To find a crystal with a band gap of 0.87 eV, within 0.20 eV, among 15 crystals of space group Cc that contain phosphorus, the candidates are calculated successively with r2SCAN in VASP.

The table below gives the mean atomic mass of every candidate, which is known in advance.

```
candidate    mean atomic mass (u)
AlGa2P3                      43.2
CdPbAsP                     106.4
TaNb3P4                      72.9
Al3BP4                       27.0
ZnSiAsP                      49.8
Ga3AsP2                      57.7
CdSiAsP                      61.6
Ga3P2N                       47.5
Nb2AsP                       72.9
AgHgPS3                      72.6
InP3O9                       27.1
AlIn2P3                      58.3
ZnSnAsP                      72.5
In2CdSnAs3P                  89.6
PNO                          20.3
```

Previous results for crystals of space group Cc that contain phosphorus indicate that the band gap is mostly smaller where the mean atomic mass is higher. This relation informs the selection.

The first candidate is Nb2AsP, for which the band gap comes out as 0.00 eV. Since the value falls short of the target, the next candidate should have a lower mean atomic mass. The choice falls on CdSiAsP (61.6 u), which gives 1.47 eV. The last two results, joined by a straight line, point to a mean atomic mass of about 66.2 u. This is best matched among the remaining candidates by ZnSnAsP (72.5 u), for which the value is 0.76 eV. The result matches the target of 0.87 eV, so this crystal is the one sought.